Here we search for the pressure that gives HfGeO4 (P-4m2) a minimum direct gap of 1.49 eV, within 0.02 eV, using r2SCAN in VASP. Before these calculations, the structures had been relaxed with a different method, PBE. The choice is limited to 0, 4, 8 and 16 GPa, the only settings at which runs can be made.

A first run at 0 GPa gives 1.45 eV. The first result, taken at an end of the range, was too low. That leaves settings on one side only, so we go on with 4 GPa, which yields 1.55 eV. The target of 1.49 eV lies between the results for 0 GPa and 4 GPa, yet both miss the tolerance. We therefore report 0 GPa, the closer one, with 1.45 eV. Drawing a line between the two results, we would reach the target near 1.6 GPa.